# CaTiO3 (I4/mcm): finding the biaxial strain in the (001) plane that gives the wanted volume per atom

This entry records a search over biaxial strain in the (001) plane for CaTiO3 (I4/mcm). The target is a volume per atom of 10.82 Å³, within 0.03 Å³, and each run is a PBEsol calculation in Quantum ESPRESSO. The available runs cover -4.5, -3, -1.5 and 0 % and nothing in between.

The first run, at 0 %, gives 11.07 Å³. At this point the value was too high, and it is known that stretching a crystal usually gives it more volume. Following that, I tried −3 %, which gave 10.62 Å³.

A linear estimate gives about −1.7 %. The nearest available setting is −1.5 %, and there the value is 10.84 Å³. This lies close enough to the target of 10.82 Å³, and I stopped after three runs.

The table below gives every run, in the order in which I ran them.

| strain (%) | volume per atom (Å³) |
|---|---|
| 0 | 11.07 |
| −3 | 10.62 |
| −1.5 | 10.84 |